**Picking a crystal by linear thermal expansion coefficient at 300 K from crystals that contain titanium**

I go through 10 crystals that contain titanium one by one, calculating the linear thermal expansion coefficient at 300 K with PBEsol in VASP 6.6.1, until one is within 0.20 ×10⁻⁶/K of 10.92 ×10⁻⁶/K. I collect the formation energy of each candidate from earlier calculations in the table below.

```
candidate     structure  formation energy (eV/atom)
TiFe          CsCl type                     -0.4805
TiAl2              Cmcm                     -0.3520
TiNiSn     half-Heusler                     -0.5937
TiOs          CsCl type                     -0.7206
TiNb3C4           Pm-3m                     -0.7366
TiAlAgIr          F-43m                     -0.5148
TiPtSi     half-Heusler                     -0.9891
TiRhSb     half-Heusler                     -0.8465
Ti2NbCN2           I4mm                     -1.4291
Hf3TiC4           Pm-3m                     -0.9587
```

Among crystals that contain titanium, a higher formation energy has mostly gone with a larger linear thermal expansion coefficient at 300 K in earlier results, so I let the formation energy guide my choice.

1. For TiRhSb, the first candidate, the linear thermal expansion coefficient at 300 K is 7.10 ×10⁻⁶/K.
2. Below target, so I go to TiAl2, with a higher formation energy of -0.3520 eV/atom, and get 10.74 ×10⁻⁶/K.

This is the crystal sought. Search finished after two runs.